## A target minimum direct gap among crystals that contain nitrogen

The task is to find, among 10 crystals that contain nitrogen, a crystal whose minimum direct gap is 2.88 eV to within 0.09 eV. I run PBEsol calculations in VASP 6.6.1 for one candidate after another.

Earlier calculations give the mean nearest-neighbour distance of each candidate, listed in the table below.

<table>
<tr><th>candidate</th><th>structure</th><th>mean nearest-neighbour distance (Å)</th></tr>
<tr><td>In3BN4</td><td>R-3m</td><td>2.174</td></tr>
<tr><td>SiGe2Sn3N8</td><td>C2/m</td><td>1.986</td></tr>
<tr><td>YAl2InN4</td><td>P3m1</td><td>1.984</td></tr>
<tr><td>InAlN2</td><td>Cmmm</td><td>2.113</td></tr>
<tr><td>Sc5GaN6</td><td>P2/m</td><td>2.199</td></tr>
<tr><td>YAl3Ga2N6</td><td>Cm</td><td>1.930</td></tr>
<tr><td>CaAsCN</td><td>R3m</td><td>1.694</td></tr>
<tr><td>ScIn3Bi2N6</td><td>C2</td><td>2.304</td></tr>
<tr><td>BaSi6N8</td><td>Imm2</td><td>1.788</td></tr>
<tr><td>La3Al3N2O6</td><td>Cm</td><td>1.914</td></tr>
</table>

Earlier results on crystals that contain nitrogen link a larger mean nearest-neighbour distance to a smaller minimum direct gap in most cases, and I rely on that when picking candidates.

I start with YAl2InN4, whose minimum direct gap comes out as 1.31 eV. Since the value is too low, I choose a crystal with a smaller mean nearest-neighbour distance, namely BaSi6N8 at 1.788 Å. Its result is 3.58 eV. From the last two results, a straight line suggests a mean nearest-neighbour distance near 1.848 Å. I take La3Al3N2O6, the nearest of those left at 1.914 Å, and obtain 2.50 eV. My three runs did not turn up the crystal I was after. Judging by the results and by the rule that steered the search, its mean nearest-neighbour distance ought to lie between 1.788 Å and 1.914 Å. I have no untried candidate there, so I stop. The best I found was La3Al3N2O6, at 2.50 eV.